Search for the share of Se replaced by S at which CsYHgSe3 (Cmcm) reaches a target mean nearest-neighbour distance

Runs with PBEsol in VASP 6.6.1 determine at which share of Se replaced by S the mean nearest-neighbour distance of CsYHgSe3 (Cmcm) comes to 2.818 Å, within 0.007 Å. The available settings are limited to 0, 16.7, 50, 83.3 and 100 %.

The search starts at 100 %, with a result of 2.705 Å. The result of the first run, made at an end of the range, is too low. Only settings on one side are left, and 83.3 % comes next, giving 2.721 Å. The change was in the right direction but insufficient, so 50 % is next: 2.753 Å. Right direction, too short a step. The next run, at 16.7 %, gives 2.797 Å. Taking the last two runs as a straight line, the target falls at about 1 %. The closest setting available, 0 %, yields 2.830 Å. No available setting gives 2.818 Å within the tolerance. It falls between the results for 0 % and 16.7 %, and the closer of these is 0 %, with 2.830 Å. Linear interpolation suggests about 6 %.